Exercise: choosing from crystals that contain indium by band gap

Out of 10 crystals that contain indium, the aim was to find one with a band gap of 1.213 eV, allowing 0.080 eV. Candidates were calculated one after another with optB86b-vdW in VASP. We took the crystal structures as previously relaxed with PBEsol. The known mean atomic mass of each candidate is given below.

```
candidate,structure,mean atomic mass (u)
LaScInBiO6,Pm,60.37
In2CuAg,Pmmm,100.26
ScInCu2O4,C2/m,43.86
In4Te3S3,P1,93.83
GaInTeSe,Fmmm,97.78
AlGa2InAs4,P-4m2,72.62
Ga3InN4,Cm,47.50
InAlSb2,P-4m2,96.33
Al4GaInN6,Cm,31.38
AlGa2InSe6,R3,75.51
```

Among crystals that contain indium, earlier results showed that the band gap was mostly smaller where the mean atomic mass was higher. The search followed this trend.

The search started with InAlSb2. Its band gap was 0.505 eV. The last value fell short of the target, so AlGa2InSe6, with its lower mean atomic mass of 75.51 u, was calculated next, giving 0.000 eV. For AlGa2InSe6, the result went the wrong way despite the rule of thumb. Clearly mean atomic mass was not all that mattered, and the search continued. Since the value was below the target, the search moved to a lower mean atomic mass with ScInCu2O4, at 43.86 u, which gave 1.262 eV. The calculation for ScInCu2O4 gave 1.262 eV, which was within the tolerance, so the search ended there.